**Finding the strain along [111] under uniaxial stress that gives Ni20Sn3B6 (Fm-3m) the density I want**

The question is at which strain along [111] under uniaxial stress the density of Ni20Sn3B6 (Fm-3m) reaches 8.980 g/cm³, within 0.010 g/cm³, and r2SCAN calculations in VASP are used to find it. The choice is restricted to -3, -1.5, 0, +1.5 and +3 %, since those are the only settings at which runs can be made.

The search begins at -3 %, which gives 9.025 g/cm³. At this point the result is too high. We know that stretching a crystal usually lowers its density, so the search moves to -1.5 %, and that run gives 8.980 g/cm³. That meets the target within the tolerance, so we can stop here.